We are looking among 12 films with (110) faces that contain indium for one with a surface energy of 0.348 J/m², give or take 0.020 J/m². Each candidate is calculated separately with SevenNet-l3i5 in SevenNet.

The table shows the mean nearest-neighbour distance of every candidate, taken from earlier calculations.

```
candidate      crystal structure    film  mean nearest-neighbour distance (Å)
InCuSe2(110)               I-42d   8.3 Å                               2.4423
In2Ge2O7(110)               C2/m  15.9 Å                               1.8405
LaInCu2(110)             Heusler   9.6 Å                               2.7665
InP(110)             zinc blende  10.5 Å                               2.5589
Li3In(110)                 Fm-3m   9.4 Å                               2.8230
Al2InN3(110)              Cmc2_1   9.8 Å                               1.9097
Li2LuIn(110)             Heusler   9.6 Å                               2.9173
In2CoNi(110)              P4/mmm   6.6 Å                               2.6732
InAs(110)            zinc blende   6.5 Å                               2.6751
MgGaIn2(110)               I-4m2   8.8 Å                               3.0835
Sc3In2N5(110)             I4/mmm   6.8 Å                               2.2370
InSb(110)            zinc blende   9.4 Å                               2.8606
```

The choice follows a trend seen for films with (110) faces that contain indium. Earlier results show that a larger mean nearest-neighbour distance mostly comes with a lower surface energy.

Starting with In2Ge2O7(110), we get 0.763 J/m².

Too high, which points to a larger mean nearest-neighbour distance. Sc3In2N5(110), at 2.2370 Å, gives 0.875 J/m².

Sc3In2N5(110) broke the pattern and moved away from the target. Mean nearest-neighbour distance is only a guide, and we continue the search. Since that is too high, we choose Li3In(110), with a larger mean nearest-neighbour distance of 2.8230 Å, and obtain 0.482 J/m².

A straight line through the last two results puts the target at a mean nearest-neighbour distance of about 3.0228 Å. The nearest remaining candidate is MgGaIn2(110), at 3.0835 Å, and it gives 0.357 J/m².

The search stops with this crystal, since it is the one we were looking for.